We want the biaxial strain in the (11-20) plane at which FeBC (P6_3mc) has an in-plane stress of -2.4 GPa, within 0.4 GPa. The calculations for this are done with PBE in VASP. One practical point before we go on: calculations can be done only at -1, -0.5, +0.5 and +1 %.

The calculation at -1 % comes first and gives -4.1 GPa. Our result is too low, so we need to move the setting. We know that more stretching needs more tensile stress. That points us to +0.5 %, which gives 2.2 GPa. With a straight line through the two latest results, we expect the target near -0.60 %. The nearest setting we have is -0.5 %, and there we get -2.1 GPa. That is close enough to the target of -2.4 GPa, so the search stops here after three runs.